The aim is to find the biaxial strain in the (100) plane at which the mean nearest-neighbour distance of SiO2 (rutile) reaches 1.773 Å, within 0.001 Å. Calculations with PBEsol in VASP 6.6.1 are used to answer this. Calculations are available only at -1, -0.5, 0, +0.5 and +1 %, so the question can be answered only for these settings.

A first calculation is made at 0 % and gives 1.768 Å. It is known that stretching a crystal usually moves its atoms apart. With the current value too low, the search therefore continues at +1 %, where the result is 1.778 Å. A linear estimate based on the last two results gives about +0.50 %. At +0.5 %, the nearest available setting, the value is 1.773 Å. The result is close enough to the target value of 1.773 Å, so the search ends after three runs.

All calculations made in the course of the search appear in the following table, in chronological order.

```
strain (%)  mean nearest-neighbour distance (Å)
0                                         1.768
1                                         1.778
0.5                                       1.773
```